The question is which of 13 crystals that contain sulfur has an effective electron mass of 0.11 mₑ, within 0.02 mₑ. The effective electron mass is calculated for one candidate at a time, with HSE06 in the unnamed plane-wave code. For each candidate, earlier calculations provide the minimum direct gap. The table collects these values.

```
candidate,structure,minimum direct gap (eV)
SiS2,C222_1,3.8
K2GaInS4,I-4,3.3
Ga2CuPS2,I-4m2,1.6
Zn2HgS3,P1,1.9
CaCu2S2,P-3m1,2.4
In2Cu2Te3S,C2,1.0
MgWS4,P2/c,0.5
HfZnCu2S4,I-42m,2.4
MgCdS2,P3m1,3.0
LiInS2,I-42d,3.3
ZnS,zinc blende,3.3
La4TeSO4,Cmmm,3.4
Zn3Cd2SeS4,I-4m2,2.3
```

Within crystals that contain sulfur, crystals with a larger minimum direct gap mostly show a larger effective electron mass. This comes from earlier results. It guides which candidate we try.

We start with Zn2HgS3. The calculation gives 0.19 mₑ.

The value lies above the target. So the next candidate should have a smaller minimum direct gap. We take Ga2CuPS2, whose minimum direct gap is 1.6 eV. The result is 0.20 mₑ.

The value for Ga2CuPS2 went away from the target. This contradicts the rule of thumb. The minimum direct gap is only part of the picture. The search goes on from here. Since the result is too high, the next candidate has a smaller minimum direct gap. It is In2Cu2Te3S, whose minimum direct gap is 1.0 eV. The calculation gives 0.10 mₑ.

This crystal meets the target within the tolerance. No further candidates are needed.